### Searching crystals of the CdI2 type for a target Fermi velocity

Which of 14 crystals of the CdI2 type has a Fermi velocity of 3.9 ×10⁵ m/s, within 0.3 ×10⁵ m/s? We calculate the Fermi velocity one candidate at a time with PBE in Quantum ESPRESSO 7.5. Here is the volume per atom of each candidate, as found in earlier calculations.

```
candidate  volume per atom (Å³)
BaSi2                      25.6
PdTe2                      25.3
In2F                       21.8
FeCo2                      11.3
CaSi2                      21.5
Al2Cu                      14.7
Co2Ir                      12.5
PtBi2                      27.8
RhRu2                      13.9
NiTe2                      23.2
Co2Pd                      12.6
Ta2B                       14.6
Ta2Ag                      18.2
SrSi2                      23.6
```

For crystals of the CdI2 type, earlier results suggest a simple guide: a larger volume per atom usually comes with a higher Fermi velocity. For SrSi2, the first candidate, we obtain 6.1 ×10⁵ m/s. We need to come down, so we try a smaller volume per atom: Ta2Ag at 18.2 Å³, which gives 4.8 ×10⁵ m/s. From a straight line through the last two points, the target should sit at a volume per atom of about 14.5 Å³. Ta2B, at 14.6 Å³, is the closest one left and gives 3.9 ×10⁵ m/s. This is close enough, so the search ends with this crystal after three runs.